For Ge5Se3S2 (Immm), the pressure is varied until the lattice parameter c comes to 19.1515 Å within 0.0090 Å. Method: PBEsol, program: GPAW. The available settings are limited to 0, 0.5, 1 and 2 GPa.

Starting at 0 GPa, a value of 19.3305 Å is found. The value so far is too high. Since pressure usually shortens the lattice parameters, the next setting was taken on the side this indicates: 0.5 GPa, which gave 19.2850 Å.

The linear estimate is about 1.97 GPa. Nearest setting: 2 GPa. Result: 19.1512 Å. This falls within the tolerance, so no further settings were tried.